We want to find, among 13 films with (110) faces, a crystal whose electron affinity is 2.257 eV, allowing 0.100 eV. The electron affinity is calculated for one candidate after another with PBE+D4 in VASP. For the structures themselves we relied on a previous relaxation with PBEsol.

The table below gives the band gap of the candidates, as found in earlier calculations.

| candidate | crystal structure | film | band gap (eV) |
|---|---|---|---|
| CaSO4(110) | F-43m | 6.0 Å | 5.1 |
| In2AsN(110) | – | 9 Å, N at the surface | 0.2 |
| Hg2TeSe(110) | Pmc2_1 | 7.7 Å | 0.6 |
| Ga5B2N7(110) | – | 11 Å, B at the surface | 1.3 |
| In2SbP(110) | – | 8 Å, Sb at the surface | 0.5 |
| AlN(110) | rock salt | 5.7 Å | 0.8 |
| In2AsP(110) | – | 9 Å, P at the surface | 0.9 |
| ZnSe(110) | zinc blende | 6.0 Å | 2.0 |
| Si2N2O(110) | Cmc2_1 | 18.8 Å | 3.8 |
| CdSe(110) | zinc blende | 12.9 Å | 1.2 |
| GaN(110) | – | 11 Å, Ga at the surface | 1.6 |
| RbBr(110) | CsCl type | 17.3 Å | 3.6 |
| In2O3(110) | C2/m | 12.7 Å | 1.0 |

In earlier results for films with (110) faces, the band gap and the electron affinity mostly move in opposite directions: a larger band gap tends to come with a smaller electron affinity. This informs which candidate we take.

1. For In2SbP(110), the first candidate, the electron affinity is 3.706 eV.
2. That is too high, so we turn to a crystal with a larger band gap: ZnSe(110), whose band gap is 2.0 eV. It gives 3.631 eV.
3. Too high. The next candidate, Si2N2O(110), has a larger band gap of 3.8 eV and gives 2.941 eV.
4. Since the value is too high, we pick a candidate with a larger band gap. That is CaSO4(110), at 5.1 eV, which yields 2.311 eV.

This is the crystal we were looking for, and the search ends here.